The task is to find which of 13 crystals of space group P4mm that contain silicon has a Drude plasma energy of 3.202 eV, within 0.060 eV. The Drude plasma energy is calculated for one candidate at a time, with r2SCAN in the unnamed code. The volume per atom of each candidate is known from earlier calculations. The table lists these values.

| candidate | volume per atom (Å³) |
|---|---|
| Zr2Ti2SiGe | 18.182 |
| Ni2Pt2SiGe | 13.109 |
| IrRuSiGe | 13.484 |
| Ni2Ir2SiGe | 12.698 |
| WMoSi2Ge2 | 14.205 |
| Ni2Pd2SiGe | 13.033 |
| NiRuSi2 | 12.228 |
| Ti2Mo2SiGe | 15.693 |
| TaWSi2Ge2 | 14.731 |
| Ti2W2SiGe | 15.855 |
| Ni2Ru2SiGe | 12.674 |
| Pt2SiGe | 15.277 |
| Ti2V2SiGe | 14.659 |

Within crystals of space group P4mm that contain silicon, the Drude plasma energy is mostly higher where the volume per atom is larger. This rule from earlier results directs the search. Candidate 1 is Ti2Mo2SiGe, with a Drude plasma energy of 4.338 eV. This result is too high. A crystal with a smaller volume per atom is therefore next. This is Ni2Pt2SiGe, with a volume per atom of 13.109 Å³. It gives 3.626 eV. The result is too high. So the search turns to a smaller volume per atom. The choice is NiRuSi2, at 12.228 Å³. Its result is 3.167 eV. This is within the tolerance. This crystal is the one sought.